Target: a formation energy of -2.4165 eV/atom, with a tolerance of 0.1000 eV/atom. Candidates: 13 crystals of space group P2/m. Each is calculated in turn with PBEsol in VASP. The candidates and their mean nearest-neighbour distance, as found in earlier calculations, are these:

```
candidate   mean nearest-neighbour distance (Å)
FeCo2Pt                                   2.556
CoRu                                      2.517
HfSiGe2O8                                 1.871
Ti3W                                      2.676
VMo3N4                                    2.110
HfNbW2O8                                  1.993
MgScSe2I                                  2.659
HfTi3O8                                   1.970
CrMoSb4                                   2.684
NiPdTe2Se2                                2.467
SrCaHg4Bi4                                3.181
LiGa2Ag                                   2.732
ZrHfCN                                    2.279
```

We choose candidates with one rule in mind: in earlier results for crystals of space group P2/m, those with a larger mean nearest-neighbour distance mostly had a higher formation energy.

For NiPdTe2Se2, the first crystal calculated, the formation energy is -0.3137 eV/atom.

The value is above the target. A smaller mean nearest-neighbour distance is therefore sought, and HfSiGe2O8 (1.871 Å) is calculated next, giving -2.4277 eV/atom.

The value is within the tolerance, so the search ends with this crystal after two runs.